## A crystal with a chosen band gap among crystals of space group C2/m

The task in this entry is to find, among 9 crystals of space group C2/m, one whose band gap is 4.987 eV within 0.200 eV. Each candidate is calculated separately with HSE03 in the unnamed plane-wave code. Before these calculations I relaxed the crystal structures with a different method, PBE. Known beforehand is the mean atomic mass of each candidate. It is listed here.

| candidate | mean atomic mass (u) |
|---|---|
| Nb2S5 | 49.4 |
| GeSn3O8 | 46.4 |
| InAu7O4 | 129.8 |
| Zr3HfO8 | 48.3 |
| TiNbMo2O8 | 38.4 |
| Nb2Se5 | 83.0 |
| HfW3O8 | 71.5 |
| K2MgMnF6 | 27.1 |
| Nb2O5 | 38.0 |

The choice is guided by a trend seen earlier for crystals of space group C2/m. Where the mean atomic mass is higher, the band gap is mostly smaller.

The first candidate is Nb2O5, and its band gap comes out as 3.753 eV. The result stays under the target, so the next candidate should have a lower mean atomic mass. For K2MgMnF6, with 27.1 u, I get 5.060 eV. This crystal meets the target of 4.987 eV, so the search ends here.